Calculations with PBEsol in VASP, one candidate at a time, look for an effective electron mass of 0.83 mₑ within 0.03 mₑ among 12 crystals that contain phosphorus. Crystal structures relaxed with PBE before these calculations.

Below are the band gaps of all candidates, as calculated earlier.

| candidate | structure | band gap (eV) |
|---|---|---|
| Ga2P3H3O9 | P6_3/m | 5.10 |
| Pt3PO4F3 | R3 | 0.39 |
| Al4As3PO16 | I-4 | 4.21 |
| AlGa4In3P8 | Pm | 0.93 |
| Al4AsP3 | Amm2 | 1.23 |
| Zr2As3PS12 | Pm | 0.91 |
| K4Na2Al2As3P | Cm | 1.05 |
| Al4AsP3O16 | I-4 | 4.74 |
| Al2AsPO8 | I-4 | 4.39 |
| K3PS4 | I-42m | 2.52 |
| Sc2P3H3O9 | P6_3/m | 4.61 |
| Ga7Sb3AsP3 | R3 | 0.37 |

Earlier results for crystals that contain phosphorus show that a larger band gap mostly goes with a larger effective electron mass. This guides the choice of candidates.

The first candidate, Sc2P3H3O9, gives 1.88 mₑ. The value is above the target, so the next candidate has a smaller band gap. This is Pt3PO4F3 (0.39 eV), which gives 0.80 mₑ. Close enough to 0.83 mₑ, so this is the crystal sought.